# Finding the pressure that gives VW2Si6 (Immm) a chosen volume per atom

At which pressure does the volume per atom of VW2Si6 (Immm) come to 12.71 Å³, within 0.04 Å³? The following runs with r2SCAN in VASP settle this. Calculations are available only at the following settings: 0, 4, 8, 12 and 16 GPa.

A first run at 0 GPa yields 13.15 Å³. So far the result is too high, and pressure lowers the volume per atom. The search therefore moves to 4 GPa, on the side that corrects this, and obtains 12.92 Å³.

The linear estimate from the last two runs is about 7.7 GPa, so the next run is at 8 GPa, the nearest available setting. It gives 12.71 Å³. That is close enough to 12.71 Å³ to fall within the tolerance, and the search stops after three runs.